### Pressure and the lattice parameter c of Ga2SeS2 (P-3m1)

The task is to find the pressure that brings the lattice parameter c of Ga2SeS2 (P-3m1) to 9.60 Å. A deviation of up to 0.01 Å is accepted. We use rVV10 in the unnamed code. The calculations can be done at 0, 0.5, 1, 1.5 and 2 GPa only.

We start at 0 GPa. The result is 9.74 Å. The current result is too high. Because pressure usually shortens the lattice parameters, the search turned to 0.5 GPa, which gave 9.66 Å. A straight line through the last two runs reaches the target at about 0.88 GPa. The nearest available setting is 1 GPa. It gives 9.60 Å. The run at 1 GPa gives 9.60 Å, close enough to 9.60 Å. In total, three runs were needed.